# Matching a required band gap among crystals of space group R3

The search is for a crystal among 12 crystals of space group R3 whose band gap is 3.507 eV, within 0.200 eV. Candidates are calculated one at a time with r2SCAN in VASP 6.6.1. The geometries come from an earlier relaxation with LDA. The mean atomic mass of each candidate is already known and is listed below.

```json
[
  {"candidate": "Mg2TiGeO6", "mean atomic mass (u)": 26.5},
  {"candidate": "GaIn3O6", "mean atomic mass (u)": 51.0},
  {"candidate": "Sc3GaO6", "mean atomic mass (u)": 30.1},
  {"candidate": "Fe3RuSn4", "mean atomic mass (u)": 92.9},
  {"candidate": "Li2TaSbO6", "mean atomic mass (u)": 41.3},
  {"candidate": "Ni4Si3Ge", "mean atomic mass (u)": 49.0},
  {"candidate": "LaScAlInO6", "mean atomic mass (u)": 42.2},
  {"candidate": "Al3InO6", "mean atomic mass (u)": 29.2},
  {"candidate": "Mg2HfGeO6", "mean atomic mass (u)": 39.6},
  {"candidate": "Li2NbOsO6", "mean atomic mass (u)": 39.3},
  {"candidate": "LaScAlBiO6", "mean atomic mass (u)": 51.6},
  {"candidate": "Li2TaNbO6", "mean atomic mass (u)": 38.4}
]
```

Since earlier results for crystals of space group R3 mostly pair a higher mean atomic mass with a smaller band gap, the candidates are chosen accordingly. The calculation for the first candidate, Fe3RuSn4, yields 0.000 eV. Since the value is too low, LaScAlBiO6 is chosen next for its lower mean atomic mass of 51.6 u. It yields 3.414 eV. With this result the search is complete after two runs, and this crystal is the one sought.